## Searching crystals of three elements for a target band gap

Among 8 crystals of three elements, we searched for one with a band gap of 2.0 eV, within 0.1 eV, calculating the band gap with PBEsol in ABINIT for one candidate at a time. The geometries were taken from an earlier relaxation with LDA. The mean atomic mass, already known for every candidate, is listed in the following table.

<table>
<tr><th>candidate</th><th>structure</th><th>mean atomic mass (u)</th></tr>
<tr><td>MgZn2S3</td><td>P3m1</td><td>41.87</td></tr>
<tr><td>MgZnO2</td><td>P-4m2</td><td>30.42</td></tr>
<tr><td>BaPtAs</td><td>P6_3/mmc</td><td>135.78</td></tr>
<tr><td>Cd4Te3S</td><td>Pmm2</td><td>108.06</td></tr>
<tr><td>SiGeSn2</td><td>Pmm2</td><td>84.53</td></tr>
<tr><td>HfTi3O8</td><td>P2/m</td><td>37.51</td></tr>
<tr><td>Al2CS</td><td>R3m</td><td>24.51</td></tr>
<tr><td>BaTiO3</td><td>cubic perovskite</td><td>46.64</td></tr>
</table>

Earlier results for crystals of three elements showed that those with a higher mean atomic mass mostly had a smaller band gap. This trend guided the choice of candidates.

The search started with Cd4Te3S and obtained 0.5 eV.

This result was too low, so a crystal with a lower mean atomic mass was taken next: BaTiO3, with 46.64 u, gave 1.8 eV.

The last two results, joined by a straight line, pointed to a mean atomic mass of about 37.19 u. Among those left, HfTi3O8 was closest at 37.51 u, and it gave 2.1 eV.

This crystal was therefore identified as the one sought, and the search ended after three runs.